Search for a target electron affinity among films with (001) faces that contain oxygen

Among 8 films with (001) faces that contain oxygen, a crystal with an electron affinity of 1.279 eV, within 0.100 eV, is sought. Candidates are calculated one after another with r2SCAN, using GPAW 26.7.0. The table below lists the band gap of each candidate, as obtained in earlier calculations.

| candidate | crystal structure | film | band gap (eV) |
|---|---|---|---|
| Ag4WO4(001) | I4/mmm | 9.7 Å | 1.681 |
| AgReO4(001) | I4_1/a | 11.3 Å | 2.214 |
| NaSbO2(001) | C2/c | 10.9 Å | 2.047 |
| BaTeO3(001) | P2_1/m | 6.8 Å | 4.103 |
| Hf2N2O(001) | C2/c | 7.2 Å | 3.491 |
| HfO2(001) | rutile | 8.0 Å | 3.778 |
| BaO2(001) | I4/mmm | 6.9 Å | 2.874 |
| HfMoN2O2(001) | C2/m | 13.0 Å | 1.428 |

Earlier results for films with (001) faces that contain oxygen show that those with a larger band gap mostly have a smaller electron affinity. This guides the choice of candidates.

The first calculation concerns Ag4WO4(001). Its electron affinity comes out at 3.743 eV.

To bring the result down, a candidate with a larger band gap is needed. The next calculation is for BaO2(001), with a band gap of 2.874 eV, and gives 1.676 eV.

Because the result lies above the target, the choice falls on a crystal with a larger band gap, namely Hf2N2O(001) (3.491 eV). The calculated value is 3.858 eV.

With Hf2N2O(001), the search moved away from the target rather than toward it, in contradiction to the rule of thumb. Evidently more than the band gap is involved. The search is carried on from here. Since the value exceeds the target, the next candidate should have a larger band gap. The calculation for BaTeO3(001), whose band gap is 4.103 eV, gives 1.239 eV.

The result matches the target of 1.279 eV within the tolerance, so this crystal is the one sought, found after four runs.